Using PBE in GPAW 26.7.0, we look for the strain along [010] under uniaxial stress at which the volume per atom of Ta2NbV2C5 (Immm) equals 10.651 Å³ to within 0.010 Å³. Only the settings -1.2, 0, +1.2 and +2.4 % can be computed, and the search is restricted to these values.

The search begins at 0 %, with a result of 10.472 Å³. The result so far is too low, and stretching a crystal usually gives it more volume. On that basis the search continues with +2.4 %, which returns 10.647 Å³. This meets the target of 10.651 Å³ within the tolerance, so no further runs are needed.